### Selecting from crystals of four elements by maximum zone-centre phonon frequency without LO shift

One at a time, 10 crystals of four elements are calculated with PET-OMat-S in UPET 0.3.1 until one has a maximum zone-centre phonon frequency without LO shift of 394.3 cm⁻¹, within 10.0 cm⁻¹.

For each candidate, the volume per atom is known from earlier calculations:

\begin{tabular}{lr}
\hline
candidate & volume per atom (Å³) \\
\hline
Si3Ge2SnN8 (C2) & 11.277 \\
Sc2AlGaN4 (Cm) & 10.420 \\
NbAg2BiO6 (R-3) & 13.393 \\
NaAlHg2S4 (I-42m) & 25.047 \\
TiMn2MoO6 (R3) & 11.756 \\
Mg3HgSeS3 (P3m1) & 24.968 \\
Ti3WCN (Imm2) & 12.828 \\
Li2MgSiS4 (Pmn2\_1) & 20.470 \\
ZrRuWN3 (P-6) & 11.570 \\
LiNbFeO4 (Imma) & 12.054 \\
\hline
\end{tabular}

Among crystals of four elements, a larger volume per atom mostly goes with lower values of maximum zone-centre phonon frequency without LO shift, according to earlier results. The search uses this. The first candidate is TiMn2MoO6, with a maximum zone-centre phonon frequency without LO shift of 606.9 cm⁻¹. This is above the target. A candidate with a larger volume per atom should help, and Li2MgSiS4 has one, at 20.470 Å³. Its result is 517.8 cm⁻¹. The value is too high, so Mg3HgSeS3 is tried next for its larger volume per atom of 24.968 Å³. It gives 355.1 cm⁻¹. The results so far and the rule that guided the search place the wanted volume per atom between 20.470 Å³ and 24.968 Å³, but no untried candidate falls in that range. The closest result, after three runs, was that of Mg3HgSeS3, at 355.1 cm⁻¹.